The question here is at which strain along [001] under uniaxial stress the lattice thermal conductivity at 300 K of HfO2 (Pca2_1) reaches 12.66 W/(m K), within 0.09 W/(m K). We answer it with PBEsol calculations in VASP 6.6.1. The available settings are limited to -4.5, -3, -1.5 and 0 %.

At -3 %, the first calculation yields 13.33 W/(m K). Since the value is too high and one run shows no direction, we add a run at 0 %. It comes out at 11.84 W/(m K).

The last two runs, joined by a straight line, put the target at roughly -1.7 %. At -1.5 %, the closest setting to that, the result is 12.69 W/(m K). The result falls within the tolerance, so the search is finished after three runs.

For reference, here are all of these runs again, in the order they were carried out.

```
strain (%),lattice thermal conductivity at 300 K (W/(m K))
-3,13.33
0,11.84
-1.5,12.69
```